One of 12 crystals of space group Cm that contain oxygen is wanted whose effective electron mass is 0.32 mₑ within 0.04 mₑ. The effective electron mass comes from LDA runs in CP2K 2026.2, one crystal per run.

Previous calculations provide the band gap for each candidate, shown in the table.

```
candidate,band gap (eV)
Zn2Al3GaO8,2.397
Zn2GaIn3O8,0.786
Sb6C5O5,0.313
Sc2GaBiO6,1.902
Mg3GeO4,2.026
LaYSc2O6,3.151
ScIn3O6,1.810
ScAlIn2O6,2.228
ZnSnO2,1.382
Zn5Ge3O8,0.446
Mg2ZnCd2O5,0.753
AlInO3,2.036
```

Earlier results for crystals of space group Cm that contain oxygen show that those with a larger band gap mostly have a larger effective electron mass. This guides the choice of candidates. Zn5Ge3O8 comes first and gives 0.17 mₑ. The value falls short of the target, so the next candidate has a larger band gap. Zn2GaIn3O8, at 0.786 eV, gives 0.16 mₑ. With Zn2GaIn3O8 the result moved the wrong way, which shows that the band gap does not account for everything. Since that is too low, ZnSnO2, with a larger band gap of 1.382 eV, is next. Result: 0.22 mₑ. The linear estimate is a band gap of about 2.375 eV. Of the remaining candidates, Zn2Al3GaO8 comes closest with 2.397 eV, and it gives 0.32 mₑ. This is the crystal that was looked for. Total: four runs.